The task is to find the biaxial strain in the (001) plane at which the mean nearest-neighbour distance of LuTaO4 (P2/c) reaches 1.975 Å, to within 0.001 Å. Calculations with PET-OMAD-S in UPET are used to answer it. For this study, calculations are possible at -3, -1.5, 0, +1.5 and +3 % and at no other setting.

The initial run was made at 0 % and gave 1.972 Å. It is known that stretching a crystal usually moves its atoms apart. As the present value is too low, the next run uses +3 %, which returns 1.977 Å. A straight line through the last two runs suggests +1.8 %. The nearest setting that can be used is +1.5 %, giving 1.975 Å. That is close enough to the target, and the search stops at this point.

The following table summarises every run, in the sequence in which each was made.

| strain (%) | mean nearest-neighbour distance (Å) |
|---|---|
| 0 | 1.972 |
| 3 | 1.977 |
| 1.5 | 1.975 |